### Y (hcp): locating the pressure that yields a chosen shortest interatomic distance

Target for this series: a shortest interatomic distance of 2.830 Å for Y (hcp), within 0.040 Å, by adjusting the pressure. Calculations are done with PBE in the unnamed plane-wave code. No settings other than -2, -1, 0, 3, 7, 15, 30, 50, 75 and 100 GPa could be computed in this series.

The series began at 0 GPa, with a result of 3.538 Å. It is known that pressure usually brings the atoms closer together. As the present value is too high, the search moved to 30 GPa, which gave 3.122 Å. A linear estimate from the last two results places the target near 51.1 GPa. The run at 50 GPa, the closest setting available, gave 2.975 Å. According to a linear estimate based on the last two runs, the target lies at about 69.7 GPa. The nearest possible setting is 75 GPa, and it gave 2.822 Å. The result agrees with the target of 2.830 Å within the tolerance, so no further runs are needed. The search took four runs.